Question: which biaxial strain in the (0001) plane gives ZrMn6Al3As3 (P-6m2) a maximum atomic spin moment of 2.074 μB, within 0.006 μB? It is answered by runs with PBEsol in VASP. Results can be obtained for 0, +1.5, +3 and +4.5 %, and for no other settings.

To begin, 0 % is tried, giving 1.990 μB. Result of the first run: too low, at an extreme setting. That leaves the settings on one side only. Next: +1.5 %, which gives 2.039 μB. From the last two runs, a linear estimate gives about +2.6 %. Of the settings available, +3 % is nearest: 2.078 μB. That result is close enough to the target of 2.074 μB, and the search stops after three runs.